# Screening of crystals that contain nitrogen for maximum zone-centre phonon frequency without LO shift

For 10 crystals that contain nitrogen, the question is which one reaches a maximum zone-centre phonon frequency without LO shift of 3440 cm⁻¹ within 20 cm⁻¹. One candidate after another is calculated with CHGNet 0.3.0+D3(BJ), using the chgnet package. Known values of the mean atomic mass for all candidates appear in the table below.

| candidate | structure | mean atomic mass (u) |
|---|---|---|
| In6As5N | P31m | 89.79 |
| Sr2NCl | R-3m | 56.17 |
| CaMg2N2 | P-3m1 | 23.34 |
| H4CN2O | P-42_1m | 7.51 |
| Sc2AlN3 | Immm | 26.49 |
| Sc2AlN3 | P-3m1 | 26.49 |
| Al2GaN3 | P3m1 | 27.62 |
| Ga3As2N | I-4m2 | 62.17 |
| SrMg2N2 | P-3m1 | 32.85 |
| InAlN2 | P3m1 | 42.45 |

Guided by earlier results for crystals that contain nitrogen, in which a higher mean atomic mass mostly came with a lower maximum zone-centre phonon frequency without LO shift, the search picks its candidates accordingly. The first candidate is CaMg2N2, with a calculated maximum zone-centre phonon frequency without LO shift of 432 cm⁻¹. Too low a result leads to H4CN2O, a candidate with a lower mean atomic mass (7.51 u). The calculation gives 3438 cm⁻¹. This crystal is therefore the one sought, and the search ends.